For InAlN2 (Pmn2_1), we want the pressure at which its band gap equals 1.926 eV within 0.007 eV. Runs with HSE03 in VASP 6.6.1 settle this. The geometries were not relaxed in this step, but earlier with PBE. The settings available for the runs were 0, 1.5, 3, 4.5 and 6 GPa, and no others.

We start at 6 GPa, which gives 1.996 eV.

With the first run at an extreme setting and its value too high, every remaining setting lies on one side of it. Of these, we take 4.5 GPa next, and it gives 1.961 eV.

From the last two runs, a linear estimate gives about 3.0 GPa. We take the nearest available setting, 3 GPa, and obtain 1.925 eV.

The result is within the tolerance, so the search is complete after three runs in total.